This search looked for the share of S replaced by Se that brought the Debye temperature of YS (rock salt) to 296 K, within 4 K, using PET-OMAD-S calculations in UPET. No runs were possible at settings other than 0, 25, 50 and 75 %.

The first run, at 25 %, gave 315 K. Since the result was too high and a single run did not show the direction, 0 % was tried next. The value there was 350 K.

The straight line through the two latest points met the target at about 39 %. At 50 %, the nearest available setting, the result was 296 K. The result matched the target of 296 K within the tolerance, and no further runs were made.